Among 11 crystals that contain iodine, we seek one with a band gap of 1.93 eV to within 0.10 eV, calculating the band gap with PBE0 in VASP 6.6.1 for one candidate at a time. Prior to these calculations, all structures were relaxed using PBEsol. For each candidate, the mean atomic mass is available in advance and is shown below.

| candidate | structure | mean atomic mass (u) |
|---|---|---|
| CsIF2 | R-3m | 74.45 |
| KIF2 | R-3m | 51.00 |
| Rb2SnI3Br3 | Fmm2 | 101.12 |
| Mg4AsI5 | P-62m | 80.66 |
| LiIO3 | P6_3 | 36.37 |
| K5AuI2O2 | Pbam | 67.83 |
| Cu4IBr3 | P-43m | 77.60 |
| Mg2AsI | P3m1 | 62.61 |
| NaI | rock salt | 74.95 |
| Cu2IBr | P-4m2 | 83.47 |
| K4I3Cl | Im-3m | 71.57 |

Earlier results for crystals that contain iodine indicate that those with a higher mean atomic mass mostly have a smaller band gap, and this trend guides the choice of candidates. For the first candidate, Mg2AsI, the calculated band gap is 2.24 eV. As this exceeds the target, a crystal with a higher mean atomic mass is chosen next: K4I3Cl, with 71.57 u, which gives 5.36 eV. K4I3Cl does not follow the expected trend, as its result lies further from the target. Evidently the mean atomic mass is not decisive on its own, and further candidates are calculated. With the value too high, a higher mean atomic mass is sought, and Cu2IBr (83.47 u) is selected. It returns 3.10 eV. Since the result lies above the target, the next candidate should have a higher mean atomic mass. The choice is Rb2SnI3Br3 (101.12 u), giving 1.88 eV. This crystal thus satisfies the target, and the search ends after four runs in total.